The question is at which biaxial strain in the (001) plane the band gap of MgGa2Se2S2 (C2) reaches 1.901 eV, within 0.005 eV. I answered it with PBE calculations in CP2K 2026.2. The runs are limited to 0, +0.75, +1.5 and +2.25 %.

At 0 %, the first result is 2.009 eV. My first run sat at the very end of the available settings. Its value came out too high. So the search can only move in one direction. I ran +0.75 % next. The result is 1.989 eV. Still short of the target, though in the right direction. At +1.5 % the result is 1.953 eV. A linear estimate through the last two runs points to about +2.58 %. +2.25 % is the nearest setting available, and it gives 1.901 eV. That is within the tolerance, so the search stops here.